# Ta2O5 (Cmmm): band gap against strain along [010] under uniaxial stress

The target is a band gap of 2.08 eV for Ta2O5 (Cmmm), within 0.01 eV. The setting to vary is the strain along [010] under uniaxial stress. Each run uses PBEsol in VASP. The choice of setting is limited to -1.5, -0.75, 0, +0.75 and +1.5 %.

The first run is at 0 %. It gives 2.10 eV.

The result is too high. To find which way to go, the next run is at -0.75 %. It gives 2.08 eV.

This is within the tolerance. The search ends.